At which biaxial strain in its plane would the band gap of HfS2 (single layer) come to 1.27 eV, within 0.01 eV? This was determined by PBEsol calculations in FLEUR MaX-R8.1. Calculations could be carried out only at 0, +0.75, +1.5 and +2.25 %.

The search began at 0 %, which gave 1.08 eV. The first run sat at one end of the range of settings and fell short of the target. With settings left on one side only, +1.5 % was chosen next. It gave 1.27 eV. With the result within the tolerance around the target of 1.27 eV, the search was complete after two runs.